Finding the biaxial strain in the (001) plane that gives TaAlO4 (I-4m2) the wanted minimum direct gap

Goal: the biaxial strain in the (001) plane that brings the minimum direct gap of TaAlO4 (I-4m2) to 4.082 eV, within 0.006 eV. Each run is a calculation with G0W0@PBE in VASP 6.6.1. These calculations start from structures relaxed earlier with PBE. The calculations can be set up at -3, -2, -1 and 0 %, and at no other settings.

At 0 % the result is 4.157 eV. The starting point was the extreme setting, and the value it produced was too high. Because no setting lies further out, the remaining candidates are all on one side. Running −2 % gives 4.084 eV. This meets the target of 4.082 eV within the tolerance, which ends the search.